Which biaxial strain in the (001) plane gives SrO (rock salt) a strain normal to the plane of -0.457 %, to within 0.080 %? PBEsol runs in SIESTA settle this. Only the settings -1.6, -0.8, +0.8 and +1.6 % are available for runs.

The first run, at +1.6 %, gives -0.779 %.

+0.8 % is chosen next, because the value is too low and a crystal that is stretched in a plane usually gets thinner across it. It gives -0.406 %.

The result is close enough to -0.457 %, and the search is complete after two runs.